The goal is a crystal with a volume per atom of 11.940 Å³. A deviation of up to 0.600 Å³ is accepted. There are 9 crystals of space group P4/mmm that contain nitrogen to choose from. We calculate them one by one with MACE-MPA-0+D3(BJ) in MACE. The known mean atomic mass of the candidates is as follows.

| candidate | mean atomic mass (u) |
|---|---|
| La2AsN | 92 |
| Sc5GaN6 | 32 |
| Sc2InN3 | 41 |
| ScAlN2 | 25 |
| ScInN2 | 47 |
| ScGaN2 | 36 |
| BaCa2SbN | 71 |
| Y2InN3 | 56 |
| Ba2CaSbN | 90 |

Earlier work on crystals of space group P4/mmm that contain nitrogen shows a trend. A higher mean atomic mass mostly comes with a larger volume per atom. The next candidate is chosen with this in mind.

1. The search begins with La2AsN, which gives a volume per atom of 23.701 Å³.
2. Too high. The next candidate should have a lower mean atomic mass. Y2InN3, at 56 u, gives 13.991 Å³.
3. By a straight line through the last two results, the target needs a mean atomic mass of about 48 u. We pick ScInN2, whose mean atomic mass of 47 u is closest. It gives 11.952 Å³.

This crystal meets the target of 11.940 Å³. No more candidates need testing.